Searching crystals that contain mercury for a wanted value of minimum direct gap

Out of 12 crystals that contain mercury, the aim was to find one with a minimum direct gap of 0.62 eV, allowing 0.08 eV. Candidates were calculated one after another with rVV10 in the unnamed code. The mean nearest-neighbour distance of each candidate was already known from earlier calculations and is listed below.

| candidate | mean nearest-neighbour distance (Å) |
|---|---|
| HgH4C3Br2N (P-1) | 1.5409 |
| HgGe2Br6 (P-3m1) | 2.8687 |
| HgH6C2 (P2_1/c) | 1.2126 |
| HgH4C3NCl2 (P-1) | 1.5059 |
| Hg2TeO3 (Pma2) | 2.0301 |
| HgH14C14N2Cl2O (P-1) | 1.2621 |
| CdHg3O4 (Pm) | 2.0944 |
| HgH3CSO3 (C2/c) | 1.4030 |
| HgSe (P3_221) | 2.5891 |
| HgPbS2 (P3m1) | 2.6652 |
| HgGeS (P3m1) | 2.8258 |
| HgH4C3NF2 (P-1) | 1.4395 |

Earlier data on crystals that contain mercury showed a larger mean nearest-neighbour distance mostly paired with a smaller minimum direct gap. The next candidate was chosen with this in mind.

The first candidate was HgH4C3NF2, whose minimum direct gap came out as 2.20 eV.

Since the last result was too high, a candidate with a larger mean nearest-neighbour distance was taken. For HgSe (2.5891 Å), 0.65 eV was obtained.

The value was close enough to 0.62 eV, and the search stopped with this crystal.